An effective electron mass of 0.113 mₑ, to within 0.020 mₑ, is sought among 12 crystals of four elements. One candidate at a time is calculated with WC in SIESTA. Prior to these calculations, all structures were relaxed using r2SCAN. Values of the band gap are available for all candidates from earlier calculations. They are set out in the following table.

| candidate | band gap (eV) |
|---|---|
| MgCdSn2O6 (R3) | 1.7 |
| BaSrHf2O6 (Fm-3m) | 3.5 |
| Sr3HfTiO7 (I4mm) | 1.8 |
| KAlSiO4 (P6_3) | 4.7 |
| Al2In4As5P (P3m1) | 0.3 |
| Zn6Te3Se2S (P3m1) | 0.6 |
| Y2GaInO6 (R3) | 2.7 |
| Ca3ZrHfO7 (I4mm) | 3.1 |
| BaAg2SnS4 (I222) | 0.5 |
| Y3Sc2InN6 (P3m1) | 0.4 |
| BaSrTi2O6 (P4/mmm) | 1.7 |
| Sr2HfTiO6 (Amm2) | 2.5 |

The choice is guided by earlier results for crystals of four elements, in which the effective electron mass is mostly larger where the band gap is larger. Starting with MgCdSn2O6, the result is 0.219 mₑ. Too high a value calls for a smaller band gap, and Zn6Te3Se2S, with 0.6 eV, is calculated next, yielding 0.101 mₑ. This is the crystal that was sought, and the search ends after two runs.